**Films with (100) faces that contain nitrogen: search for a set electron affinity**

This search looked for a crystal among 9 films with (100) faces that contain nitrogen whose electron affinity came to 2.67 eV within 0.05 eV, calculating each candidate in turn with PBEsol in GPAW 26.7.0.

Before the search, the band gap of each candidate was known from earlier calculations. The values were these.

| candidate | crystal structure | film | band gap (eV) |
|---|---|---|---|
| RbC2N3(100) | Pbcm | 8.6 Å | 4.52 |
| Sc3In2N5(100) | C2/m | 9.3 Å | 0.15 |
| Mg2SiSnN4(100) | I-4 | 11.8 Å | 0.19 |
| AlBN2(100) | Pmn2_1 | 9.9 Å | 2.91 |
| AlNO4(100) | P2_1 | 3.9 Å | 5.15 |
| NaGeNO(100) | Pca2_1 | 11.2 Å | 2.31 |
| RbPC2N2(100) | – | 9 Å, P at the surface | 2.82 |
| YSc4N5(100) | C2/m | 9.3 Å | 0.61 |
| MgSiN2(100) | Pna2_1 | 10.6 Å | 2.25 |

Since earlier results for films with (100) faces that contain nitrogen had mostly paired a larger band gap with a smaller electron affinity, this relation was used to pick the next candidate. Calculation began with AlBN2(100), whose electron affinity came out at 2.26 eV. This was too low, so a crystal with a smaller band gap came next: MgSiN2(100), with 2.25 eV. It gave 2.60 eV. Since the value was below the target, the search moved to a smaller band gap with YSc4N5(100), at 0.61 eV, which gave 3.21 eV. The search was stopped at this point. Judged by the results and by the rule behind the search, the crystal sought should have had a band gap from 0.61 eV to 2.25 eV. None of the untried candidates lay within these bounds. The closest value recorded, 2.60 eV, belonged to MgSiN2(100).